Search over strain along [001] under uniaxial stress for a chosen volume per atom of MgZnO2 (Pmn2_1)

For MgZnO2 (Pmn2_1) we search for the strain along [001] under uniaxial stress that gives a volume per atom of 11.79 Å³ within 0.01 Å³. Each run is a rigid-ion Morse calculation in LAMMPS. Only -1.5, 0, +1.5 and +3 % are available as settings for a run.

A first calculation at 0 % yields 11.84 Å³.

The value so far is too high. Since stretching a crystal usually gives it more volume, the next setting to try is -1.5 %, which gives 11.79 Å³.

This is within the tolerance, and the search is complete after two runs.